### Determination of the biaxial strain in the (001) plane yielding a specified density for Cs2IBr (P4/mmm)

A density of 4.33 g/cm³, within 0.01 g/cm³, was sought for Cs2IBr (P4/mmm) by varying the biaxial strain in the (001) plane. All runs were performed with MACE-MPA-0 in MACE 0.3.16. Runs are restricted to the settings -1.5, -1, -0.5 and 0 %.

The first run, at 0 %, gave 4.23 g/cm³.

The result up to this point was too low. This, together with the fact that stretching a crystal usually lowers its density, led to -1 % being calculated next, and 4.30 g/cm³ was obtained.

A straight line through the last two runs reaches the target at about -1.43 %. The nearest available setting, -1.5 %, gave 4.33 g/cm³.

This lies within the tolerance, and the search was ended after three runs.